The question is which of 11 crystals of space group P3m1 that contain germanium has a mean nearest-neighbour distance of 2.422 Å, within 0.020 Å. The mean nearest-neighbour distance is calculated for one candidate at a time with PBE in SIESTA. Values of mean atomic mass, already available for each candidate, are as follows.

```
candidate    mean atomic mass (u)
SiGe3                        61.5
Nb2Ge3Pb4C3                 105.7
Ge4SnC3                      55.7
ZrSi3Ge4                     58.2
Ge5Sn3                       89.9
Ge3Sn2Pb4C3                 110.0
Si2Ge                        42.9
SiGe                         50.4
SiGeSn4O8                    50.3
Si3Ge4Sn                     61.7
Si5Ge2SnC4                   37.7
```

For crystals of space group P3m1 that contain germanium, the mean nearest-neighbour distance is mostly larger where the mean atomic mass is higher, according to earlier results. This relation informs the selection. The first calculation concerns Nb2Ge3Pb4C3. Its mean nearest-neighbour distance comes out at 2.474 Å. Since the value exceeds the target, the next candidate should have a lower mean atomic mass. The calculation for Ge5Sn3, whose mean atomic mass is 89.9 u, gives 2.605 Å. With Ge5Sn3, the search moved away from the target rather than toward it, in contradiction to the rule of thumb. Evidently more than the mean atomic mass is involved. The search is carried on from here. To bring the result down, a candidate with a lower mean atomic mass is needed. The next calculation is for Si3Ge4Sn, with a mean atomic mass of 61.7 u, and gives 2.467 Å. On a linear estimate from the last two results, the target corresponds to a mean atomic mass of about 52.5 u. The nearest remaining candidate is SiGe, with 50.4 u. It gives 2.427 Å. This lies within the tolerance, and the crystal is accordingly the one being looked for.